We search for the biaxial strain in the (0001) plane at which the band gap of CaGaGeH (P3m1) equals 0.377 eV within 0.009 eV, using PBE in VASP 6.6.1. Runs can only be done at -1, 0, +1 and +2 %. Nothing in between is available.

At 0 %, the first calculation yields 0.456 eV. With the value too high and no trend from one run, the next calculation at -1 % gives 0.478 eV.

Moving in the opposite direction, to +2 %, gives 0.307 eV. The linear estimate from the last two runs puts the target near +0.8 %. We run at +1 %, the closest setting, and obtain 0.374 eV. That is close enough to the target of 0.377 eV, so the search stops here after four runs.